The search seeks, among 9 crystals that contain niobium, one with a degree of spin polarisation near the Fermi level of 26 % to within 2 %, calculating each candidate in turn with PBE in SIESTA. The calculations use structures relaxed earlier with PBEsol.

For each candidate the mean atomic mass is known beforehand:

```
candidate	structure	mean atomic mass (u)
NbMnSi2	P2_1	51.0
NbVS4	P2/m	45.3
Sr2NbRuO6	I4/m	46.5
NbMoO5	Amm2	38.4
NbMnP2	P-3m1	52.4
HfNbCrN3	P3m1	60.9
Nb2FePt3	R-3m	137.8
TaNb2VN4	P4/mmm	59.2
NbVO4	I-4m2	34.6
```

The choice is guided by earlier results for crystals that contain niobium, in which the degree of spin polarisation near the Fermi level is mostly lower where the mean atomic mass is higher.

The first candidate, Nb2FePt3, gives a degree of spin polarisation near the Fermi level of 11 %.

Since the value is too low, HfNbCrN3 follows, with its lower mean atomic mass of 60.9 u. The result is 7 %.

Against the rule of thumb, HfNbCrN3 lies further from the target, a sign that mean atomic mass is not all that counts. Since the value is too low, NbVS4 follows, with its lower mean atomic mass of 45.3 u. The result is 26 %.

It is thus the crystal sought, found after three runs.